**Searching crystals of three elements for a target maximum zone-centre phonon frequency without LO shift**

One at a time, candidates from 13 crystals of three elements are calculated with r2SCAN+SOC in the unnamed plane-wave code until one shows a maximum zone-centre phonon frequency without LO shift of 192.0 cm⁻¹, within 20.0 cm⁻¹. Below, each candidate is listed with its mean atomic mass, which is already known.

```
candidate	mean atomic mass (u)
AlInC (half-Heusler)	51
ZnSnP2 (P-4m2)	62
Sc3AlN4 (Cmmm)	27
HfTiO4 (P-4m2)	48
Cs2SnI6 (Fm-3m)	127
Sc3GaN4 (Cmmm)	33
Sc3InN4 (Cmmm)	38
YPtSb (half-Heusler)	135
ZnSnSb2 (P-4m2)	107
ZnAlC (half-Heusler)	35
HfSnO4 (P-4m2)	60
Al4PN3 (P-43m)	23
ZrHfO4 (P-4m2)	56
```

Previous results for crystals of three elements show mean atomic mass and maximum zone-centre phonon frequency without LO shift mostly moving in opposite directions, those with a higher mean atomic mass having a lower maximum zone-centre phonon frequency without LO shift. This guides the selection.

For HfSnO4, the first candidate, the calculated maximum zone-centre phonon frequency without LO shift is 700.7 cm⁻¹. The value exceeds the target, so the search moves to a higher mean atomic mass, taking YPtSb (135 u). Its result is 184.7 cm⁻¹. This crystal meets the target, and the search ends after two runs.